Which share of Sn replaced by Ge brings the volume per atom of Sn2SeS3 (R-3m) to 23.75 Å³? We accept results within 0.20 Å³. Each run is done with UPET at the PET-OMAD-S level. The list of possible settings is fixed: 0, 25, 50, 75 and 100 %. Runs at other settings are not possible.

At 100 %, the first calculation gives 19.51 Å³. Run one sat at the edge of the available settings. The value it gave was too low. So the search can only move one way from here. Next up is 50 %, which gives 21.60 Å³. Right direction, too short a step. A run at 0 % gives 23.66 Å³. This matches 23.75 Å³ within the tolerance. No further runs are needed.